# Matching a set formation energy among crystals that contain aluminium

The question is which of 8 crystals that contain aluminium reaches a formation energy of −0.1918 eV/atom, within 0.0100 eV/atom. Candidates are calculated one after another using PBEsol in GPAW.

Known volume per atom of the candidates, taken from earlier calculations:

```json
[
  {"candidate": "Al4CuIr", "structure": "Pmmn", "volume per atom (Å³)": 16.4},
  {"candidate": "NaAlGe", "structure": "P4/nmm", "volume per atom (Å³)": 21.2},
  {"candidate": "MnAlSn", "structure": "P4/nmm", "volume per atom (Å³)": 16.8},
  {"candidate": "Zr2Al", "structure": "P6_3/mmc", "volume per atom (Å³)": 19.9},
  {"candidate": "Al2CoRh", "structure": "Heusler", "volume per atom (Å³)": 12.4},
  {"candidate": "TiAl8Co4", "structure": "I4/mmm", "volume per atom (Å³)": 13.3},
  {"candidate": "CaAl2Si2", "structure": "P4mm", "volume per atom (Å³)": 23.4},
  {"candidate": "Al4Ni5Cu3", "structure": "P3m1", "volume per atom (Å³)": 11.6}
]
```

For crystals that contain aluminium, earlier calculations found a higher formation energy mostly where the volume per atom is larger. The next candidate is picked on that basis. The first candidate is Al2CoRh. Its formation energy comes out as −0.8095 eV/atom. To raise the result, the next crystal has a larger volume per atom: NaAlGe, at 21.2 Å³. Its calculation gives −0.1903 eV/atom. Found after two runs: this crystal is within the tolerance of the target value.